For 11 crystals that contain selenium, the question is which one has a band gap of 0.54 eV, give or take 0.07 eV. The band gap of each candidate is calculated in turn with PBE+D3(BJ) in ABINIT 10.8.3.

Listed below is the volume per atom of the candidates, as found in earlier calculations.

| candidate | structure | volume per atom (Å³) |
|---|---|---|
| BeSe | wurtzite | 16.69 |
| Sb2Te2Se | R-3m | 29.72 |
| GaInSe2 | P-6m2 | 26.90 |
| GeSe2 | Ibam | 28.10 |
| InSe | rock salt | 24.86 |
| BiSbTeSe2 | R3m | 28.85 |
| CdPbSeS | P-6m2 | 32.35 |
| InSe | R3m | 29.25 |
| MgSe | rock salt | 19.97 |
| InSe | C2/m | 25.91 |
| Ga2TeSe | P3m1 | 27.11 |

Among crystals that contain selenium, a larger volume per atom has mostly gone with a smaller band gap in earlier results, and the search uses this as a guide. Starting with MgSe, the calculation gives 1.84 eV. The result exceeds the target. Moving to a larger volume per atom, the next candidate is GaInSe2 (26.90 Å³), which gives 0.37 eV. A straight line through the last two results puts the target at a volume per atom of about 26.10 Å³. Of the remaining candidates, InSe (C2/m) comes nearest (25.91 Å³), and it gives 0.55 eV. That makes it the crystal sought, and the search stops after three runs.